**Finding the share of S replaced by Se that gives SnS2 (Fd-3m) a target volume per atom**

Using MACE-MPA-0 in MACE 0.3.16, the share of S replaced by Se was adjusted from run to run to bring the volume per atom of SnS2 (Fd-3m) to 24.88 Å³, within 0.20 Å³. The available settings are limited to 0, 25, 62.5, 87.5 and 100 %.

At 62.5 %, the starting point, the result is 26.41 Å³. The value is above the target. With only one point the direction is unclear, so 0 % is tried next, giving 23.84 Å³. On a straight-line estimate the target falls at about 25 %, so the next run is at the nearest setting, 25 %. It gives 24.79 Å³. As this is close enough to the target of 24.88 Å³, no further runs were needed.

All of the runs described above are given in the following table, in the order in which they were made.

| share replaced (%) | volume per atom (Å³) |
|---|---|
| 62.5 | 26.41 |
| 0 | 23.84 |
| 25 | 24.79 |